## Log: band gap of Rb2SnBr6 (Fm-3m) as a function of share of Br replaced by Cl

Using PW91 in PySCF, I vary the share of Br replaced by Cl until the band gap of Rb2SnBr6 (Fm-3m) is 2.051 eV to within 0.070 eV. Geometries: relaxed earlier with PBEsol, then kept fixed for these calculations. My runs have to be done at one of 0, 33.3, 66.7, 83.3 and 100 %.

Run 1 at 66.7 %: 1.820 eV. That is too low, and one run does not tell me which way to go, so I made a second run at 83.3 %. It gives 2.029 eV. This is within tolerance, so the search ends after two runs.